### Finding the biaxial strain in its plane at which W2Mo2SeS7 (single layer) reaches the wanted band gap

The task is to find the biaxial strain in its plane giving W2Mo2SeS7 (single layer) a band gap of 1.51 eV, to within 0.02 eV. Runs are done with GFN1-xTB in tblite. Only the settings 0, +0.5, +1 and +2 % are available for runs.

The first run, at +0.5 %, gives 1.60 eV. The value is too high. With one run the direction is unknown, so we try 0 %, which gives 1.71 eV. A straight line through the last two runs reaches the target at about +0.91 %. The nearest available setting, +1 %, gives 1.50 eV. This is close enough to the target, and the search ends after three runs.